Question: at which strain along [0001] under uniaxial stress does the minimum direct gap of InAlN2 (P3m1) come to 0.442 eV, within 0.005 eV? I answer it with PBE calculations in Quantum ESPRESSO 7.5. The available settings are 0, +0.5, +1 and +1.5 %, and nothing in between.

At 0 % the result is 0.545 eV. I started at one end of the available settings and the value was too high. Every remaining setting lies on one side. With +1 % the value is 0.477 eV.

A linear estimate gives about +1.51 %. I take +1.5 %, the nearest setting, and get 0.440 eV. That is within the tolerance, so I stop here.